We searched for the biaxial strain in the (010) plane at which TaNb3Bi2As2 (Cm) had a density of 10.68 g/cm³, allowing a deviation of 0.02 g/cm³. All runs used PET-OMat-S in UPET. We restricted ourselves to -4.5, -3, -1.5 and 0 %, because no calculations could be carried out at any other setting.

We began with a run at 0 %, which gave 10.37 g/cm³.

At this point the value was too low. We knew that stretching a crystal usually lowers its density, so we chose −3 % as the next setting, on the side that this pointed to. It gave 10.68 g/cm³. This was close enough. The setting −3 % gave 10.68 g/cm³, and the search was finished after two runs.